At which biaxial strain in the (001) plane does the strain normal to the plane of AlCoNi (Cm) come to 1.88 %, within 0.20 %? Calculations with PET-OMat-S in UPET 0.3.1 are used to answer this. Only the following settings can be computed: -2, -1, +1 and +2 %.

The first run, at +1 %, gives -1.03 %. The value so far is too low. Since a crystal that is stretched in a plane usually gets thinner across it, the next setting is -2 %, which gives 1.96 %. This meets the target within the tolerance. The search ends after two runs. Exactly 1.88 % would correspond to about -1.92 %, by interpolation between runs.